Calculations with LDA in FLEUR MaX-R8.1 were used to find the biaxial strain in the (0001) plane at which SnSe2 (CdI2 type) attains a band gap of 0.234 eV, within 0.005 eV. Before the present calculations, all structures had been relaxed using PBE+D3(BJ). Only the values -1.5, -1, -0.5 and 0 % can be sampled in the calculations.

Initially, a value of 0.192 eV was obtained at 0 %.

Since the first run, at the outermost setting, gave too low a value, only one direction was left open. Accordingly, −0.5 % was examined next, and 0.232 eV was obtained. The value agrees with the target of 0.234 eV within the tolerance, and the search was therefore stopped after two runs.